# A wanted band gap within a set of crystals that contain magnesium

Among 14 crystals that contain magnesium, we look for a band gap of 2.5 eV, within 0.1 eV. The band gap of each candidate is calculated in turn, with PBE in GPAW 26.7.0.

Before starting, it helps to look at what is already known. The formation energy of each candidate has been calculated before and is given below.

| candidate | structure | formation energy (eV/atom) |
|---|---|---|
| Mg2Zn4SeS5 | P3m1 | −0.974 |
| CaMg2Bi2 | P-3m1 | −0.557 |
| MgHfTa2O8 | P2 | −3.000 |
| MgTaNbO6 | P4_2nm | −2.783 |
| CaMgS2 | R-3m | −1.781 |
| Mg3Cd5Te8 | Cm | −0.616 |
| MgHf2ZnO6 | Pmc2_1 | −2.805 |
| Mg3B2S6 | Pnnm | −0.943 |
| Li2MgCd | P6_3/mmc | −0.095 |
| Mg2Zn3Te4S | Cm | −0.695 |
| MgZnO2 | Cmmm | −2.001 |
| MgHgS2 | P3m1 | −0.801 |
| CaMg2Al2 | Cm | −0.075 |
| MgCu2SnSe4 | C2/m | −0.411 |

Among crystals that contain magnesium, a higher formation energy has mostly gone with a smaller band gap in earlier results. This tells us where to look first.

The search starts at MgHgS2, and the band gap we obtain is 0.8 eV. To bring the result up, we pick a crystal with a lower formation energy, namely MgZnO2 at −2.001 eV/atom. The calculation gives 2.0 eV. A linear estimate from the last two results points to a formation energy near −2.501 eV/atom. The closest remaining candidate is MgTaNbO6 (−2.783 eV/atom), which gives 2.5 eV. This result agrees with 2.5 eV within the tolerance, and the search ends with this crystal after three runs.